Finding a target maximum gap near the Fermi level among antimony-doped crystals

The task is to find, among 14 antimony-doped crystals, a crystal with a maximum gap near the Fermi level of 1.9 eV, give or take 0.1 eV. Calculations with PBE, carried out in the unnamed code, are made for one candidate after another.

The distance to the site's neighbours of every candidate is already known from earlier calculations, as the following table shows.

```
candidate     crystal structure                                                               defect  mean distance to neighbours (Å)
Si3Ge2                     C2/m                                           Sb-doped, cell of 40 atoms                           2.6359
Mg2SiSnO6                    R3                                           Sb-doped, cell of 40 atoms                           2.1257
ZrSi2Ge2SnN8                 Pm                                           Sb-doped, cell of 42 atoms                           2.0962
BeCdTeSe                   P3m1                                           Sb-doped, cell of 36 atoms                           2.5622
AlGaCu2Se4                  I-4                                           Sb-doped, cell of 32 atoms                           2.5705
HfZn2SnO6                    R3                                           Sb-doped, cell of 40 atoms                           2.1382
TiSn3S8                    R-3m                                           Sb-doped, cell of 48 atoms                           2.6134
MnS                        R-3m                                           Sb-doped, cell of 28 atoms                           2.7497
MgTiO3                      R-3                                           Sb-doped, cell of 40 atoms                           2.2467
Si4SnC5                     R3m                                           Sb-doped, cell of 70 atoms                           2.1263
Zn3CdSeS3                    Cm  Sb-doped, +1.6% biaxial strain in the (001) plane, cell of 32 atoms                           2.6182
Pb6Te2SeS3                 P2/m                                           Sb-doped, cell of 24 atoms                           2.9382
Ga2In2AsP3                 Cmm2                                           Sb-doped, cell of 32 atoms                           2.6886
ZnCdGeSnO6                   R3                                           Sb-doped, cell of 40 atoms                           2.0528
```

For antimony-doped crystals, earlier results suggest that the distance to the site's neighbours and the maximum gap near the Fermi level tend to move in opposite directions: a larger distance to the site's neighbours mostly comes with a smaller maximum gap near the Fermi level. This guides the choice of candidates.

Taking Sb-doped MnS first, we obtain 0.4 eV.

Since the value lies below the target, we turn to a crystal with a smaller distance to the site's neighbours, namely Sb-doped HfZn2SnO6 with 2.1382 Å, and obtain 1.9 eV.

Because this result meets the target of 1.9 eV within the tolerance, this crystal is the one the search was after.